The aim was to find the biaxial strain in its plane at which the electron affinity of PbSe (single layer) reached 3.125 eV, within 0.010 eV. Each run was an HSEsol calculation in VASP 6.6.1. The crystal structures had been relaxed with PBE before these calculations. Runs were possible only at -1.2, 0, +1.2 and +2.4 %.

The first run, at +2.4 %, gave 3.330 eV. Because the first run had already used an extreme setting and its value was too high, the search could only move in one direction. The next run used +1.2 %, which gave 3.267 eV.

The straight line through the two latest points met the target at about -1.5 %. At -1.2 %, the nearest available setting, the result was 3.128 eV. Since this lay within the tolerance, the search was complete.